It was to be found at which strain along a shortest lattice vector under uniaxial stress the band gap of InS (single layer) comes to 1.813 eV, within 0.010 eV. For this, calculations were run with PBEsol in FLEUR. The settings at which runs are possible are limited to -2.4, -1.2, 0, +1.2 and +2.4 %.

The first run, at +2.4 %, gave 1.723 eV.

Since the first run already used an extreme setting and its value came out too low, the search could only continue in one direction. The next run was made at 0 %, which gave 1.884 eV.

From a straight line through the last two runs, the target is expected at about +1.1 %. The closest available setting is +1.2 %, and it gave 1.806 eV.

The tolerance is met by this value, so the search was concluded.